# Locating the biaxial strain in the (0001) plane that yields a desired mean nearest-neighbour distance for KLiTa2O6 (R3)

The aim is a mean nearest-neighbour distance of 2.0142 Å (tolerance 0.0004 Å) for KLiTa2O6 (R3), to be reached by varying the biaxial strain in the (0001) plane. Calculations use PBEsol in VASP. Only the settings -1.5, -0.75, 0, +0.75 and +1.5 % are admissible for the calculations.

Starting from 0 %, the calculation gives 2.0180 Å. The value obtained so far is too high. It is known that stretching a crystal usually moves its atoms apart, so the search moves to -0.75 % and obtains 2.0157 Å. The last two results, joined by a straight line, meet the target at roughly -1.24 %. At -1.5 %, the nearest setting, the calculation yields 2.0143 Å. This value falls inside the tolerance, which concludes the search.